Finding a specified shear modulus among crystals that contain indium

The question is which of 10 crystals that contain indium has a shear modulus of 22 GPa, within 2 GPa. We calculate the shear modulus for one candidate at a time, with PET-OMat-S in UPET 0.3.1. Previous calculations provide the mean nearest-neighbour distance of all candidates, and we summarise them in the table that follows.

| candidate | structure | mean nearest-neighbour distance (Å) |
|---|---|---|
| Al4In4P3N5 | Pm | 2.075 |
| TiIn3C3 | P6_3/mmc | 2.273 |
| CaAlIn | P-4m2 | 3.027 |
| Li3GaIn | R3m | 2.747 |
| InNi2Cu | I4/mmm | 2.618 |
| ZnGaInTe4 | I-4 | 2.708 |
| Mg10InPb | P-62m | 3.192 |
| Sc3Al3GaIn4BN12 | P3 | 1.931 |
| In3Sn | I4/mmm | 3.382 |
| Sc2Al2GaInN6 | P1 | 2.095 |

Previous results for crystals that contain indium suggest a rule we can use here: a larger mean nearest-neighbour distance mostly comes with a lower shear modulus. We pick candidates accordingly.

We start with Sc3Al3GaIn4BN12 and obtain a shear modulus of 68 GPa.

We are above the target and go to a larger mean nearest-neighbour distance: the calculation for ZnGaInTe4, with a mean nearest-neighbour distance of 2.708 Å, yields 16 GPa.

The last two results, on a straight line, point to a mean nearest-neighbour distance of roughly 2.618 Å. Among those left, InNi2Cu is closest (2.618 Å). Result: 56 GPa.

At this point the protocol stops. The rule we followed, together with the results collected so far, places the mean nearest-neighbour distance of the wanted crystal between 2.618 Å and 2.708 Å. No candidate that remains untried has a mean nearest-neighbour distance in that interval. The nearest value we obtained was 16 GPa, for ZnGaInTe4.